The target was a volume per atom of 8.72 Å³, within 0.01 Å³, for SiGeO4 (Cmmm), to be reached by choosing the strain along [001] under uniaxial stress. The calculations were done with PBE+D3(BJ) in Quantum ESPRESSO 7.5. Only -2, -1, 0, +1 and +2 % were available as settings for the runs.

The search began at -1 %, which gave 8.69 Å³.
At this point the result was too low. It is known that stretching a crystal usually gives it more volume, so the search moved to +1 %. This gave 8.75 Å³.
A linear estimate from the last two runs put the target at about 0.0 %, so the next run was at 0 %, the closest setting available. It gave 8.72 Å³.
That value was close enough to 8.72 Å³, and the search stopped there, having taken three runs.